Lattice parameter c of NiRuSi4 (R-3m) as a function of pressure

We sought the pressure at which the lattice parameter c of NiRuSi4 (R-3m) reaches 19.5568 Å within 0.0090 Å, using PBE calculations in CP2K. Calculations are available only at the following settings: 0, 2.5, 5 and 7.5 GPa.

The first run, at 7.5 GPa, gives 19.3863 Å. It is known that pressure usually shortens the lattice parameters. As the value so far was too low, the search moved to 5 GPa, where the result was 19.4416 Å.

A linear estimate from the last two results places the target near -0.2 GPa. At the closest available setting, 0 GPa, we obtain 19.5623 Å. With 19.5623 Å at 0 GPa, the target of 19.5568 Å is reached after three runs.

The calculations described above are listed in the following table in the order in which they were performed.

```
pressure (GPa),c (Å)
7.5,19.3863
5,19.4416
0,19.5623
```